I am looking for the pressure at which the lattice parameter a of KI (rock salt) comes to 6.80 Å (within 0.02 Å), using r2SCAN+D3(BJ) in GPAW 26.7.0. I have set up calculations at 0, 1.5, 3 and 4.5 GPa only. Settings between these values are not possible.

My first calculation was at 0 GPa. The result is 7.01 Å.

The value so far was too high. Since pressure usually shortens the lattice parameters, I moved to 3 GPa, on the side this points to, and obtained 6.67 Å.

Fitting a line to the last two runs puts the target at about 1.9 GPa, so I went to 1.5 GPa as the nearest setting. It gives 6.81 Å.

With that, the target of 6.80 Å is met within the tolerance, after three runs in total.